For WMoSi2Ge2 (Amm2), which biaxial strain in the (001) plane gives a mean nearest-neighbour distance of 2.609 Å, within 0.001 Å? I find out by running r2SCAN calculations in the unnamed plane-wave code. For this exercise, runs are possible at 0, +1, +2 and +3 % only.

My first run, at 0 %, gives 2.621 Å.

Too high on the first run, at a setting that cannot be pushed further: so the remaining candidates all lie on one side. The next run uses +2 % and gives 2.608 Å.

That is close enough to 2.609 Å, and the search ends.